Reaching a wanted band gap in KLaHfTiO6 (F-43m) by adjusting the pressure

The question for KLaHfTiO6 (F-43m) is this: at which pressure does its band gap come to 2.977 eV, within 0.008 eV? Calculations with r2SCAN in VASP will tell us. We should keep in mind that runs are possible only at 0, 3, 6, 9 and 12 GPa.

Starting at 3 GPa, we obtain 2.901 eV. That lies below the target. With only one run we do not yet know which way to move, so we add a run at 9 GPa, which yields 2.977 eV. This meets the target of 2.977 eV within the tolerance, which brings the search to an end.